To determine the strain along [110] under uniaxial stress at which GaSb (zinc blende) attains a transverse strain of 0.20 %, within 0.03 %, a series of PBE calculations was carried out in VASP. Only the settings -1.5, -0.75, +0.75 and +1.5 % can be examined, as the runs are restricted to these values.

At -1.5 %, the initial run yields 0.35 %. Because a crystal that is stretched in one direction usually shrinks across it, a result that is too high points to the side of the range where -0.75 % lies, and the run at that setting gave 0.19 %. This is close enough to the target of 0.20 %, and the search ended after two runs. An interpolation between the calculated points places an exact value of 0.20 % near -0.797 %.